# A screen of crystals of four elements for a chosen mean nearest-neighbour distance

Target: a mean nearest-neighbour distance of 2.7409 Å, within 0.0300 Å, from a pool of 12 crystals of four elements. Each run covers one candidate, using PW91 in SIESTA.

For guidance, the known mean atomic mass of every candidate is listed here.

```
candidate,structure,mean atomic mass (u)
Ga3In2Sb4P,R3m,96
ZrHfCoP,P2_1/m,90
AlGaInP3,P3m1,51
AlGaBiSb,P3m1,107
MgHgH3F,Amm2,41
Zr2Hf3C2N3,R3m,78
Li2MnCoO4,I-4m2,24
LiLaTi2O6,P4/mmm,34
AlNiCuAu,F-43m,87
ZrTi2Pb3O9,Pmm2,64
Hf4Ta2CN5,P-3m1,96
Sr2TiSnO6,P4/mmm,44
```

Earlier results for crystals of four elements show that those with a higher mean atomic mass mostly have a larger mean nearest-neighbour distance. This guides the choice of candidates. A first run on Ga3In2Sb4P yields 2.6592 Å. The value lies below the target. Next is AlGaBiSb, whose mean atomic mass of 107 u is higher, and it gives 2.7329 Å. With this result, the crystal that was looked for is found after two runs.